# Screening crystals of four elements by formation energy

Which of the 12 crystals of four elements has a formation energy of -1.293 eV/atom, within 0.100 eV/atom, is found by calculating candidates in turn with LDA in GPAW.

For each candidate, the volume per atom is already available from previous calculations:

| candidate | volume per atom (Å³) |
|---|---|
| CdSnTeSe (Pmm2) | 26.45 |
| TaMoSe2S2 (P3m1) | 18.75 |
| Ga2Sb2As3P (Pm) | 25.01 |
| MgTiBi2O6 (R-3) | 11.85 |
| LaLuAl2O6 (R32) | 10.15 |
| In4SbAs2P (P-42m) | 28.00 |
| ZrTiPb2O6 (P4mm) | 12.95 |
| AgCSN (P6_3mc) | 20.40 |
| AlGaIn2Sb4 (I-42m) | 30.50 |
| WMoSiC (Pmm2) | 12.45 |
| Al3NiIrRu (P4mm) | 12.50 |
| GeSnSeS (P4/mmm) | 22.20 |

The choice is guided by earlier results for crystals of four elements: in these, a larger volume per atom mostly comes with a higher formation energy.

1. The first candidate is AlGaIn2Sb4. Its formation energy comes out at -0.111 eV/atom.
2. The value is above the target. The next candidate, GeSnSeS, has a smaller volume per atom of 22.20 Å³ and yields -0.322 eV/atom.
3. The last result is too high, so the next candidate has a smaller volume per atom: ZrTiPb2O6, with 12.95 Å³. It gives -2.704 eV/atom.
4. From the last two results, a straight line places the target near a volume per atom of 18.43 Å³. Nearest among those left: TaMoSe2S2 (18.75 Å³). Result: -0.966 eV/atom.

The search ends without a match. From the results so far and the rule that guided the search, the wanted crystal should have a volume per atom between 12.95 Å³ and 18.75 Å³, but none of the untried candidates falls in that interval. The closest result was that of TaMoSe2S2, at -0.966 eV/atom.